### Identifying crystals that contain gallium with a target minimum direct gap

Among 10 crystals that contain gallium, we seek one with a minimum direct gap of 4.0 eV to within 0.1 eV, calculating the minimum direct gap with HSE06@PBE in GPAW 26.7.0 for one candidate at a time. All structures had been optimised with r2SCAN+D3(BJ) before the present calculations. Known values of the mean atomic mass for all candidates are summarised as follows.

```
candidate       structure  mean atomic mass (u)
GaN5O14               I-4                 18.19
Ga7InSe8             P3m1                 77.17
GaB3AsN3             Pmm2                 27.39
GaInS2              P-6m2                 62.17
Al2Ga6Te3Se3S2         Pm                 72.26
Ga4TeSeS2              Cm                 68.70
GaIn3Te4               Pm                115.57
GaInTe2            P6_3mc                109.94
GaIn3Te4             P3m1                115.57
Ga6In2Se5S3          P3m1                 71.19
```

The choice of candidates is guided by the observation, from earlier results for crystals that contain gallium, that a higher mean atomic mass tends to coincide with a smaller minimum direct gap.

For the first candidate, GaB3AsN3, the calculated minimum direct gap is 1.8 eV.

The result is below the target, so GaN5O14, with a lower mean atomic mass of 18.19 u, is calculated next and gives 4.0 eV.

Agreement with 4.0 eV is achieved within the tolerance, identifying this crystal as the one sought.